**Finding the strain along [11-20] under uniaxial stress that gives Ge3Sn (R3m) a chosen volume per atom**

The target is a volume per atom of 25.640 Å³ for Ge3Sn (R3m), within 0.010 Å³, and the variable to adjust is the strain along [11-20] under uniaxial stress. Each run was a calculation with PBEsol in GPAW. In practice, runs were possible at the following settings and no others: -1.5, -1, -0.5 and 0 %.

The first run, at 0 %, gives 25.767 Å³.
It is known that stretching a crystal usually gives it more volume. As the result up to this point was too high, this pointed towards -0.5 %, which gave 25.704 Å³.
The last two runs, joined by a straight line, point to about -1.01 %. At -1 %, the closest setting to that, the value is 25.640 Å³.
As this falls within the tolerance, no further runs were needed.

All the calculations mentioned so far are collected in the table below, in chronological order.

```
strain (%)  volume per atom (Å³)
0                         25.767
-0.5                      25.704
-1                        25.640
```